Goal of this workflow: a volume per atom of 15.491 Å³ (within 0.040 Å³) for Ti8Si5Ge3 (Cm), reached by adjusting the pressure. Each run is a PBE calculation in VASP 6.6.1. The set of settings that can be run is fixed to 0, 2, 4 and 8 GPa.

To begin, we calculate at 8 GPa. The result is 14.665 Å³.

So far the value is too low, and pressure lowers the volume per atom. That points to 4 GPa as the next setting, and it gives 15.051 Å³.

Drawing a straight line through the last two points puts the target near -0.6 GPa. We run at 0 GPa, the closest setting we can use, and get 15.500 Å³.

This meets the target within the tolerance. The search took three runs in total.